### Which of the crystals that contain silicon had the wanted effective electron mass

To find which of 8 crystals that contain silicon reached an effective electron mass of 0.566 mₑ, within 0.008 mₑ, candidates were calculated singly with revPBE in SIESTA. All crystal structures had been relaxed beforehand using r2SCAN.

The table below shows the band gap for every candidate, taken from earlier calculations.

| candidate | structure | band gap (eV) |
|---|---|---|
| Si5Ge7N16 | P1 | 3.559 |
| Si5Ge7P16 | P1 | 0.394 |
| Si3GeO8 | C2 | 5.036 |
| SiGeO4 | C222_1 | 4.582 |
| SiGe3O8 | C2 | 3.970 |
| Na2ZnSiO4 | Pc | 3.606 |
| SiO2 | P4_12_12 | 5.987 |
| Si9C | I-4 | 0.791 |

The choice of candidates drew on a pattern seen earlier in crystals that contain silicon: where the band gap was larger, the effective electron mass was mostly larger as well. First came Si9C, and its effective electron mass turned out to be 0.266 mₑ. Too low, and the search moved to a larger band gap, choosing Si3GeO8 (5.036 eV), which gave 0.661 mₑ. A linear estimate from the last two results pointed to a band gap of roughly 4.015 eV. The closest candidate left was SiGe3O8 (3.970 eV), which gave 0.536 mₑ. According to a linear estimate, the target corresponded to a band gap of about 4.226 eV. The best match left was SiGeO4, at 4.582 eV, giving 0.570 mₑ. The match was close enough to 0.566 mₑ, and the search among the crystals ended with this one.